## Determination of the biaxial strain in the (001) plane at which Sr2TiSnO6 (P4mm) attains a target effective electron mass

To locate the biaxial strain in the (001) plane giving an effective electron mass of 2.86 mₑ (within 0.01 mₑ) for Sr2TiSnO6 (P4mm), a series of RPBE calculations was run in VASP. These calculations were performed on structures previously relaxed with LDA. The grid of settings comprised 0, +0.75, +1.5 and +2.25 % only.

At +2.25 %, the initial calculation yielded 3.01 mₑ. The starting run was made at the end of the available range, and its value was too high. Only settings on one side were left, and +1.5 % was tried next. It gave 2.98 mₑ. The last step had moved in the right direction but not far enough, so the next run was made further on, at 0 %. It gave 2.86 mₑ. This agreed with the target of 2.86 mₑ within the tolerance, and no more runs were needed after three runs.